# Finding the share of Al replaced by In at which AlFeCo2 (Heusler) reaches a target density

The question addressed is which share of Al replaced by In gives AlFeCo2 (Heusler) a density of 9.1 g/cm³ to within 0.1 g/cm³. The answer comes from a series of r2SCAN calculations in the unnamed code. Calculations are limited to a fixed set of settings, namely 0, 33.3, 66.7 and 100 %.

Starting at 66.7 %, the workflow obtains 8.6 g/cm³.

As the result is too low and the direction of change is not yet known, the workflow tries 100 % next and obtains 9.1 g/cm³.

The value is close enough to the target, and the workflow ends the search at this point.